A screen of crystals of four elements by effective electron mass

We looked among 14 crystals of four elements for one whose effective electron mass came to 0.441 mₑ, within 0.010 mₑ, calculating one candidate after another with TASK in VASP 6.6.1. The structures used here had first been relaxed with r2SCAN. Below are the candidates together with their band gap, as found in earlier calculations.

```
candidate     structure  band gap (eV)
ZnAlCuSe3            Cm           1.84
Zn3Cd3Se2S4        P3m1           2.73
AlCdSbS             R3m           1.42
ZnSiSbAs     I2_12_12_1           1.19
Cu2B2SeS3            C2           2.17
Sc2GaIn2N5          R3m           1.88
ScAlGa2O6            R3           5.54
MgGaInO4           Imma           4.16
Ag4SiGeS6            P1           1.86
ZnInCuSe3            Cm           0.69
MgCdSi2P4           I-4           2.24
LaSc3Bi2O9           Cm           3.43
AlGa3Sb2As2        Cmm2           0.88
BaGaBO4            Pnma           5.82
```

Among crystals of four elements, a larger band gap had mostly gone together with a larger effective electron mass in earlier results. The search made use of this.

The search began with Ag4SiGeS6, which gave 0.312 mₑ. The result fell short, so a crystal with a larger band gap came next. Zn3Cd3Se2S4, at 2.73 eV, gave 0.206 mₑ. The result for Zn3Cd3Se2S4 moved away from the target, against the rule of thumb, so the band gap was not all that counted. The search went on. Since the value was below the target, MgGaInO4 was tried next, with a larger band gap of 4.16 eV. The result was 0.335 mₑ. The last two points, on a straight line, placed the target at a band gap of about 5.34 eV. Among those left, ScAlGa2O6 with 5.54 eV came closest. Its result was 0.446 mₑ. That was close enough to 0.441 mₑ, so this crystal was the one the search had been looking for. It took four runs.